How the shear strain between [001] and [110] must be set to reach the wanted mean nearest-neighbour distance in Na2O (antifluorite)

Problem: at which shear strain between [001] and [110] does the mean nearest-neighbour distance of Na2O (antifluorite) reach 2.3767 Å, to within 0.0020 Å? This is answered by calculations with MACE-MPA-0 in MACE. We may carry out runs at 0, +1.5, +3 and +4.5 % and at no intermediate or additional settings.

The first run, at 0 %, gives 2.4206 Å.

The first run, at the outermost setting, gave a value that is too high. With that, the search can only move in one direction. Next comes +1.5 %, with a result of 2.4058 Å.

A straight line through the two latest results meets the target near +4.4 %, so the next run is at +4.5 %: 2.3771 Å.

That lies within the tolerance, and the search is complete after three runs.